The minimum direct gap of WMo3Se8 (Pmm2) is to be brought to 1.173 eV (tolerance 0.009 eV) by varying the biaxial strain in the (010) plane. Each run uses LDA in SIESTA. Geometries come from an earlier relaxation with PBE+D3(BJ). Only the following settings are open for runs: -1.5, -0.75, 0, +0.75 and +1.5 %.

At 0 % the first run gives 1.122 eV. With the value too low and only one run so far, the next run is at -1.5 %. It gives 1.026 eV. From a linear estimate through the last two points, the target lies at about +0.80 %. The nearest setting available is +0.75 %, which gives 1.168 eV. The target was 1.173 eV, and this result is within tolerance. Done.